Calculations with Stillinger-Weber in LAMMPS 22 Jul 2025 were used to find the share of Te replaced by Se at which the mean nearest-neighbour distance of ZnCdTe2 (R3m) is 2.6380 Å, within 0.0090 Å. Only 0, 25, 50, 75 and 100 % can be run, and nothing in between.

The initial calculation at 100 % gives 2.4941 Å. Result of the first run is too low, and it was taken at the outermost setting. The search therefore continues on the only side left, with 50 %, giving 2.5972 Å. A straight-line estimate through the last two runs gives about 30 %. Running the nearest setting, 25 %, yields 2.6419 Å. That is within the tolerance of the target, so the search stops here after three runs.

Each run mentioned above is listed below, in the order it was performed.

```json
[
  {"share replaced (%)": 100, "mean nearest-neighbour distance (Å)": 2.4941},
  {"share replaced (%)": 50, "mean nearest-neighbour distance (Å)": 2.5972},
  {"share replaced (%)": 25, "mean nearest-neighbour distance (Å)": 2.6419}
]
```